Selecting from crystals of space group P4/nmm by shear modulus

The shear modulus is to be 54.3 GPa, within 0.8 GPa, for one of 8 crystals of space group P4/nmm. Candidates are calculated singly with r2SCAN, using GPAW 26.7.0.

For reference, earlier calculations provide the mean nearest-neighbour distance of every candidate:

| candidate | mean nearest-neighbour distance (Å) |
|---|---|
| NaTiAs | 2.74 |
| CoSiGe | 2.35 |
| KNaSe | 3.09 |
| CsLiCl2 | 2.69 |
| KMnAs | 2.85 |
| NaCuSe | 2.69 |
| CsLiBr2 | 2.84 |
| NaCuS | 2.58 |

We are guided by earlier results for crystals of space group P4/nmm: where the mean nearest-neighbour distance is larger, the shear modulus is mostly lower.

We begin with NaTiAs, which gives 24.2 GPa. Below target, so the next candidate has a smaller mean nearest-neighbour distance. This is NaCuS, at 2.58 Å, giving 29.0 GPa. The value is too low. Moving to a smaller mean nearest-neighbour distance, CoSiGe (2.35 Å) gives 54.8 GPa. We have found the crystal matching 54.3 GPa, after three runs.